There are 9 crystals that contain gallium to choose from. The target is an effective electron mass of 0.196 mₑ, with a tolerance of 0.010 mₑ. The candidates are calculated one after another with PBE+D4 in CP2K. A relaxation with PBE was done first. The calculations here use the resulting structures.

The next table shows one value per candidate. It is the minimum direct gap, taken from earlier calculations.

```
candidate,minimum direct gap (eV)
Al2Ga5InN8 (Cm),1.623
Al3GaIn2N6 (Cm),1.571
Ga3As2P (Imm2),0.528
CsRbGa2S4 (C2),2.845
Al5GaAs6 (Pmm2),1.406
AlGa2InO6 (Cm),1.708
Al2GaInO6 (Cm),2.579
AlGa2InO6 (R3),2.548
AlGa5As6 (R3),0.358
```

Among crystals that contain gallium, a larger minimum direct gap mostly goes with a larger effective electron mass. This is known from earlier results. It helps us choose the next candidate.

For the first run, I chose Al5GaAs6. Its calculated effective electron mass is 0.101 mₑ. The last result is below the target. So I looked for a larger minimum direct gap. AlGa2InO6 (R3) has a minimum direct gap of 2.548 eV and gives 0.230 mₑ. This result is too high. So the next candidate should have a smaller minimum direct gap. I chose AlGa2InO6 (Cm), with a minimum direct gap of 1.708 eV. It gives 0.230 mₑ. The last result is above the target. So I looked for a smaller minimum direct gap. Al3GaIn2N6 has a minimum direct gap of 1.571 eV and gives 0.195 mₑ. The result lies within the tolerance. This crystal is the answer, found after four runs.